For InP (zinc blende), the question is which share of In replaced by B gives a lattice parameter a of 5.8288 Å, within 0.0700 Å. Calculations with PBEsol, run in Quantum ESPRESSO, are used to answer it. The data set covers the settings 0, 25, 75 and 100 % and no others.

Run one is made at 25 %. It gives 5.5297 Å. Too low so far. A second point is needed to see the direction, and the run at 0 % gives 5.8735 Å. This is close enough to 5.8288 Å to stop, after two runs in total. If one interpolates between the calculated points, 5.8288 Å itself would be reached near 3.3 %.